**Finding a crystal with a set Grüneisen parameter among crystals that contain ruthenium**

Among 12 crystals that contain ruthenium, the aim was a Grüneisen parameter of 1.71 to within 0.03. Each candidate was calculated in turn with PBEsol in VASP 6.6.1. The bulk modulus of each candidate was known from earlier calculations:

| candidate | structure | bulk modulus (GPa) |
|---|---|---|
| Al2Ru | Fddd | 179.89 |
| NbRuSi | half-Heusler | 198.86 |
| HfPdRuSi2 | I-4m2 | 202.30 |
| TiAlNiRu | P4mm | 199.26 |
| NiRu3 | P-6m2 | 306.99 |
| CuRu | P4/mmm | 238.72 |
| Al3RhRu2 | P-3m1 | 218.89 |
| LiAl2Ru | Heusler | 131.51 |
| Sc2CuRu | P4/mmm | 127.99 |
| TiNbRu6 | P4/mmm | 286.26 |
| RuS2 | Pa-3 | 197.30 |
| Sc4CuRu3 | Im-3m | 142.76 |

Among crystals that contain ruthenium, earlier results had shown that the Grüneisen parameter was mostly larger where the bulk modulus was higher. We used this to pick candidates.

The search began with HfPdRuSi2, at 2.05. Too high: the next choice was Sc4CuRu3, whose bulk modulus was lower at 142.76 GPa. The result was 1.70. This was the crystal being looked for, and the search ended there.